# Gap between filled and empty levels of Sc2O3 (R-3c) as a function of share of Sc replaced by Pb

We sought the share of Sc replaced by Pb at which the gap between filled and empty levels of Sc2O3 (R-3c) reaches 0.297 eV within 0.050 eV, using PBE calculations in the unnamed plane-wave code. Calculations are available only at the following settings: 0, 3.57, 6.25 and 25 %.

The search started at 0 % with a result of 4.180 eV.

Since the initial calculation was performed at the extreme setting and already exceeded the target, the search could continue in one direction only. The setting 6.25 % was examined next and yielded 0.156 eV.

The runs at 0 % and 6.25 % enclose the target, and the next run, at 3.57 %, gives 0.290 eV.

The result is within the tolerance, so no further runs were required.

Interpolated between the runs, exactly 0.297 eV would be attained at roughly 3.56 %.